### Finding the biaxial strain in the (001) plane that gives TiSiGe (Fdd2) a chosen in-plane stress

The aim is to find the biaxial strain in the (001) plane at which the in-plane stress of TiSiGe (Fdd2) reaches 5.81 GPa, within 0.70 GPa. Calculations with PBEsol in GPAW answer this. The available runs cover the settings -1.6, -0.8, +0.8 and +1.6 %. No other setting can be run.

The first run, at -1.6 %, gives -7.25 GPa.

It is known that more stretching needs more tensile stress. With the current value too low, this fixes the side on which the next setting lies. The run at -0.8 % gave -3.48 GPa.

Following a straight line through the two latest results, the target should lie near +1.17 %. The run is made at +0.8 % and yields 3.19 GPa.

The last two runs suggest, by a linear estimate, a setting of about +1.43 %. The closest available one is +1.6 %. It gives 6.11 GPa.

The target was 5.81 GPa, and this result lies within the tolerance. The search therefore ends.